**Tuning the surface energy of HfMoN2 (P-6m2) by thickness of a film with (11-20) faces**

The aim was to find the thickness of a film with (11-20) faces at which the surface energy of HfMoN2 (P-6m2) reached 2.43 J/m², within 0.01 J/m². This was done with PBEsol calculations in VASP. Only the settings 4.4, 5.9, 7.3 and 8.8 Å were available for the runs.

The search began at 4.4 Å, which gave 2.59 J/m². At the outermost setting the value was too high. This left the settings on one side only, and of these 5.9 Å was taken next. It gave 2.47 J/m².

Since the last step had not gone far enough, the search continued in the same direction to 8.8 Å, which gave 2.39 J/m². The runs at 5.9 Å and 8.8 Å lay on either side of the target, so 7.3 Å was tried next. The result was 2.43 J/m². The result lay within the tolerance of the target, so the search for 2.43 J/m² was complete after four runs.

For reference, the runs were gathered in the following table in chronological order.

| thickness (Å) | surface energy (J/m²) |
|---|---|
| 4.4 | 2.59 |
| 5.9 | 2.47 |
| 8.8 | 2.39 |
| 7.3 | 2.43 |